This search looks among 12 lanthanum-doped crystals for a change in volume per atom of −1.8 % within 0.2 %. Each candidate is calculated in turn with PET-OMat-S in UPET. From earlier calculations, distance to the site's neighbours is already known for each candidate:

```
candidate   crystal structure                      defect  mean distance to neighbours (Å)
ThSc3As4                Pm-3m  La-doped, cell of 32 atoms                            2.859
SrPt2             cubic Laves  La-doped, cell of 24 atoms                            3.290
Sc2Si2O7                Fd-3m  La-doped, cell of 44 atoms                            2.287
SrPd5                  P6/mmm  La-doped, cell of 36 atoms                            3.364
BaSrTiSnO6              F-43m  La-doped, cell of 40 atoms                            2.822
ThGeO4               I4_1/amd  La-doped, cell of 36 atoms                            2.499
SrAlGaTe4                I222  La-doped, cell of 28 atoms                            3.435
Sc2AlGaO6                  R3  La-doped, cell of 40 atoms                            2.421
BaO                 rock salt  La-doped, cell of 32 atoms                            2.538
CeCo2Si2               I4/mmm  La-doped, cell of 25 atoms                            3.128
BaMg2Bi2                P-3m1  La-doped, cell of 30 atoms                            3.432
Sr5CdO6                  Pmmm  La-doped, cell of 24 atoms                            2.483
```

For lanthanum-doped crystals, earlier results indicate that change in volume per atom mostly falls where distance to the site's neighbours is larger. The search uses this to pick candidates. For the first candidate, La-doped Sc2Si2O7, the change in volume per atom comes out at 3.4 %. Too high. Next is La-doped SrAlGaTe4, whose distance to the site's neighbours of 3.435 Å is larger, with a result of −2.1 %. Next, La-doped SrPd5 is chosen, since its distance to the site's neighbours of 3.364 Å lies nearest to the 3.372 Å given by a straight line through the last two results. It gives −0.2 %. Joining the last two results by a straight line gives a distance to the site's neighbours of about 3.424 Å. La-doped BaMg2Bi2, with 3.432 Å, is nearest among those left and yields −1.8 %. Here the result is within the tolerance around the target −1.8 %, so this is the crystal sought.